### A target shear modulus among crystals that contain nitrogen

Question: which of 10 crystals that contain nitrogen has a shear modulus of 19.0 GPa, within 3.0 GPa? The shear modulus is calculated with PET-MAD-S 1.6+D3(BJ) in UPET, one candidate at a time.

The formation energy of every candidate is known from earlier calculations and listed below.

```
candidate	structure	formation energy (eV/atom)
YGaInN3	Cc	-0.872
LiC2N3	Cmcm	-0.189
Al2BP2N	P3m1	-0.596
Mg3ZnSi2Ge2N8	P1	-1.037
Y6AlGaN8	C2/m	-1.675
TiSi4GeN8	F-43m	-1.082
Al3GaIn2N6	P31m	-0.935
YScAl4N6	Pm	-1.531
YSc2AlN4	P2/m	-1.869
Al2Ga3InN6	P1	-0.926
```

Earlier results for crystals that contain nitrogen show that a higher formation energy mostly goes with a lower shear modulus, which guides the choice.

First candidate: Al3GaIn2N6, with a shear modulus of 93.8 GPa. The result is too high. Next comes LiC2N3, whose formation energy is higher (-0.189 eV/atom). It gives 19.9 GPa. The result meets the target of 19.0 GPa, which ends the search with this crystal.